To find where the basal-plane Drude plasma energy of Be (hcp) comes to 5.870 eV, within 0.040 eV, we vary the strain along [0001] under uniaxial stress and calculate each setting with PBEsol in VASP 6.6.1. Each candidate setting must come from this list: -2.4, -1.2, 0, +1.2 and +2.4 %.

We start at 0 % and obtain 6.082 eV. That is too high, and one run does not show which way to go, so we try +2.4 %. It gives 5.662 eV. Fitting a straight line to the last two runs, we expect the target at about +1.2 %. The run at +1.2 %, the nearest setting, returns 5.855 eV. That meets the target of 5.870 eV within the tolerance, so no further runs are needed.